**Finding a target density of states near the Fermi level among crystals of the Cu3Au type that contain gold**

Sought here is a crystal among 14 crystals of the Cu3Au type that contain gold with a density of states near the Fermi level of 1.142 states/eV per atom, within 0.040 states/eV per atom. Values come from r2SCAN in VASP 6.6.1, one candidate at a time.

The mean nearest-neighbour distance of each candidate is known from earlier calculations, as listed below.

```
candidate  mean nearest-neighbour distance (Å)
FeAu3                                    2.863
YAu3                                     3.059
Li3Au                                    2.792
ZnAu3                                    2.871
Au3Pb                                    3.066
Co3Au                                    2.617
Au3Sn                                    2.996
GaAu3                                    2.896
MgAu3                                    2.904
Ni3Au                                    2.591
VAu3                                     2.894
AuPt3                                    2.819
AgAu3                                    2.911
V3Au                                     2.723
```

Guiding the choice is a trend from earlier results for crystals of the Cu3Au type that contain gold: those with a larger mean nearest-neighbour distance mostly have a lower density of states near the Fermi level.

The first candidate is YAu3, and its density of states near the Fermi level comes out as 0.463 states/eV per atom.

Too low. Turning to a smaller mean nearest-neighbour distance, the next candidate is FeAu3 (2.863 Å), which gives 1.160 states/eV per atom.

This is the crystal that was looked for. It meets 1.142 states/eV per atom, and the search needed two runs.